**Crystals of space group P3m1 that contain phosphorus screened for a target density**

We seek, among 13 crystals of space group P3m1 that contain phosphorus, a crystal with a density of 4.47 g/cm³. A deviation of 0.20 g/cm³ is accepted. Each candidate is calculated separately with PBE+D3(BJ), using GPAW 26.7.0.

The mean atomic mass requires no new calculation. The table shows it for every candidate.

```
candidate,mean atomic mass (u)
Zn4P2IBr,66.3
ZrPCl,52.5
TaPbPCl,113.6
Ga3AsP2,57.7
Cu2PI,71.2
In2PN,68.7
BiPTe,122.5
InPN2,43.5
GaAlP2,39.7
PtPI,117.7
TiPI,68.6
AlGa2P2N,40.4
TiPBr,52.9
```

Earlier results for crystals of space group P3m1 that contain phosphorus show a pattern. Those with a higher mean atomic mass mostly have a higher density. This guides the choice of candidates.

We begin with Cu2PI. The result is 5.50 g/cm³. This is too high. The next candidate should have a lower mean atomic mass. We take TiPBr, with a mean atomic mass of 52.9 u. It gives 4.23 g/cm³. Drawing a straight line through the last two points, we expect the target at a mean atomic mass of roughly 56.4 u. We take Ga3AsP2 (57.7 u), the nearest remaining. The result is 4.46 g/cm³. This is the crystal we were looking for.